Finding the biaxial strain in the (001) plane that gives VGa (Cmcm) a chosen Fermi velocity

Using LDA in SIESTA 5.4.2, we determine the biaxial strain in the (001) plane at which VGa (Cmcm) attains a Fermi velocity of 2.683 ×10⁵ m/s, to within 0.010 ×10⁵ m/s. We compute this quantity only at -1.5, -0.75, 0, +0.75 and +1.5 %.

At 0 %, the calculation yields 2.792 ×10⁵ m/s. This lies above the target, and one point cannot show how the value changes, so a second run follows at −1.5 %. It gives 2.931 ×10⁵ m/s. A linear estimate from the last two runs puts the target near +1.18 %, so we run at +1.5 %, the closest available setting, and obtain 2.684 ×10⁵ m/s. The result meets the tolerance, and no further runs are needed.